Which of 16 films that contain niobium has a work function of 4.195 eV, within 0.070 eV? The work function is calculated for one candidate at a time, with PBEsol in Quantum ESPRESSO.

Earlier calculations provide the mean nearest-neighbour distance of every candidate. The values are shown below.

| candidate | crystal structure | film | mean nearest-neighbour distance (Å) |
|---|---|---|---|
| Cs2NbCuSe4(100) | Fddd | 7.2 Å | 2.6499 |
| Nb2AsP(010) | Imm2 | 5.1 Å | 2.4979 |
| ScNbC2(11-20) | R-3m | 6.3 Å | 2.0828 |
| NbP(11-20) | WC type | 9.9 Å | 2.4815 |
| NbVS4(010) | Cmmm | 16.6 Å | 2.3030 |
| NbGeSb(100) | P4/nmm | 7.4 Å | 2.7029 |
| Nb4V2C3N3(100) | C2/m | 13.7 Å | 2.0594 |
| NbO(110) | Pm-3m | 9.9 Å | 2.0124 |
| ZrNbCN(11-20) | R3m | 4.8 Å | 2.1510 |
| NbMnAs2(11-20) | P-3m1 | 3.4 Å | 2.4752 |
| TaNb2N3(010) | Cm | 8.8 Å | 2.1377 |
| Nb3Au2(001) | I4/mmm | 7.6 Å | 2.8163 |
| NbNi3(100) | I4/mmm | 3.6 Å | 2.4158 |
| Zr2Ti2NbN5(010) | Immm | 8.8 Å | 2.1298 |
| Nb2SbAsP2(100) | – | 8 Å, Sb at the surface | 2.4738 |
| Nb4N3(100) | I4/mmm | 6.5 Å | 2.0974 |

A trend known from earlier results for films that contain niobium was used: a larger mean nearest-neighbour distance mostly goes with a larger work function. First, NbO(110) is calculated, giving a work function of 3.193 eV. A crystal with a larger mean nearest-neighbour distance is required, as the last value is too low. NbNi3(100), whose mean nearest-neighbour distance is 2.4158 Å, yields 4.616 eV. The straight line through the two latest results indicates a mean nearest-neighbour distance of about 2.2965 Å. Among those left, NbVS4(010), at 2.3030 Å, is nearest. It yields 5.438 eV. The result for NbVS4(010) has moved away from the target, against the rule of thumb, so the mean nearest-neighbour distance is not all that counts. The search is continued. Since the value is too high, a candidate with a smaller mean nearest-neighbour distance is chosen. Nb4V2C3N3(100) (2.0594 Å) gives 3.960 eV. A straight line through the last two results puts the target at a mean nearest-neighbour distance of about 2.0981 Å. Of the remaining candidates, Nb4N3(100) comes closest (2.0974 Å), and it gives 3.412 eV. For Nb4N3(100), the value moves away from the target, which shows that the mean nearest-neighbour distance is not the only factor. The search is continued nonetheless. With the result too low, TaNb2N3(010) is taken next, as its mean nearest-neighbour distance of 2.1377 Å is larger. It gives 4.225 eV. The target of 4.195 eV is matched within the tolerance by this crystal, and the search was closed after six runs.